Aim of this series: the biaxial strain in the (001) plane giving Co3Ni2Si10 (Immm) a density of 5.173 g/cm³ within 0.010 g/cm³, found from runs with r2SCAN in VASP. Settings available for the runs: -2, -1, 0, +1 and +2 %. Nothing in between could be run.

Started at 0 %. Result: 5.049 g/cm³. Result too low. Because stretching a crystal usually lowers its density, the search moved to -1 %, which returned 5.113 g/cm³.

Fitting a straight line to the last two runs gave about -1.9 %. The closest setting on hand, -2 %, was run next and gave 5.180 g/cm³. This result was close enough to the target of 5.173 g/cm³, within the tolerance, and the search was finished.